Among 13 films that contain gallium, we seek one whose electron affinity is 4.028 eV, to within 0.040 eV. Runs in VASP with r2SCAN give the electron affinity candidate by candidate. Structure relaxation precedes these calculations and uses PBE. Earlier calculations supply the band gaps listed here for all candidates.

\begin{tabular}{lrrr}
\hline
candidate & crystal structure & film & band gap (eV) \\
\hline
Ga5As2P3(100) & I-4m2 & 5.9 Å & 0.579 \\
Ga2AsP(11-20) & P3m1 & 7.9 Å & 1.828 \\
Al2Ga2InAs5(11-20) & R3m & 8.2 Å & 1.421 \\
Al2GaP3(010) & Imm2 & 17.5 Å & 1.498 \\
AlGa2In2P5(11-20) & R3m & 8.0 Å & 1.675 \\
Al3Ga2SbAs4(11-20) & R3m & 8.2 Å & 1.242 \\
AlGaInP3(11-20) & P3m1 & 8.0 Å & 1.702 \\
AlGa2In3N6(10-10) & P31m & 15.2 Å & 0.992 \\
Li3Al2GaO6(10-10) & P31m & 4.6 Å & 2.777 \\
NbGaO4(100) & Cmmm & 13.1 Å & 1.418 \\
GaCuSeS(010) & Cc & 7.8 Å & 1.429 \\
AlGa2B2P5(11-20) & R3m & 7.2 Å & 1.182 \\
GaInSb2(11-20) & R3m & 9.1 Å & 0.837 \\
\hline
\end{tabular}

For films that contain gallium, earlier results link a larger band gap to a smaller electron affinity in most cases. The search uses this to pick candidates.

1. For NbGaO4(100), the first candidate, the calculation gives 6.194 eV.
2. The value is too high. Next comes Ga2AsP(11-20), with a larger band gap of 1.828 eV, and it gives 3.776 eV.
3. From a straight line through the last two points, the target falls at a band gap of about 1.785 eV. We take AlGaInP3(11-20) (1.702 eV), the nearest one left, and get 4.021 eV.

That is within the tolerance, so this crystal is the one sought. The search stops here.